Target: a minimum direct gap of 3.24 eV for ZnSiO3 (R32), within 0.02 eV. Variable: biaxial strain in the (0001) plane. Method: PBE in VASP 6.6.1. The calculations can be done at -1, 0, +1 and +2 % and at no other setting.

The search begins at 0 %, with a result of 3.36 eV. The result exceeds the target. To find the direction, a second run is made at +2 %. Result: 3.08 eV. From the last two runs, a straight line puts the target at about +0.9 %. At +1 % the value is 3.25 eV. The result is close enough to the target 3.24 eV. No further run is needed.